The question here is at which biaxial strain in its plane the film height of PbI2 (single layer) reaches 3.742 Å, to within 0.008 Å. We answer it with TPSS calculations in VASP 6.6.1. Keep in mind that the search is limited to the settings -1, 0, +1 and +2 %, because runs can only be carried out at these.

A first run at +1 % returns 3.634 Å. That is lower than we want. One run alone does not show which way the setting should change, so a second run follows at 0 %, giving 3.688 Å.

Assuming the result changes linearly through the last two runs, the target lies at about -1.0 %. Using the nearest possible setting, -1 %, we obtain 3.743 Å. That is close enough to the target of 3.742 Å, and no further runs were needed. In total the search took three runs.